# Matching a wanted density among crystals that contain nitrogen

One by one, 15 crystals that contain nitrogen can be calculated with PBE in CP2K. The question is which of them has a density of 4.3 g/cm³, within 0.2 g/cm³.

The mean atomic masses of all candidates are known from the start:

```
candidate	structure	mean atomic mass (u)
Sc2AlN3	P-3m1	26.5
YGa2InN4	P2/m	49.9
V4CN3	P3m1	32.2
Al2InAs2N	I-4m2	55.4
ZrNbCrN3	Imm2	46.4
ZrHf2Nb2N5	Immm	70.4
ScInN2	P3m1	46.9
HfNb4C2N3	R-3m	61.6
HfNbV2N4	P-6m2	53.7
Ti2Ta2CN	Cmm2	80.6
ZrHf3SiCN2	Pm	86.9
Al2InSbN2	I-4m2	53.1
CaScGaN2	R3m	36.6
Nb4CN3	Cmmm	53.2
Li2Ta3NbIn2N8	C222	62.0
```

Among crystals that contain nitrogen, a higher mean atomic mass has mostly gone with a higher density in earlier results, and the search uses this to pick candidates.

Calculated first, ZrNbCrN3 yields a density of 7.1 g/cm³. The result lies above the target. We move to a crystal with a lower mean atomic mass, V4CN3 (32.2 u), and get 4.9 g/cm³. A linear estimate from the last two results points to a mean atomic mass near 28.3 u. The closest remaining candidate is Sc2AlN3, with 26.5 u, and its result is 4.2 g/cm³. This crystal meets the target, and the search stops here.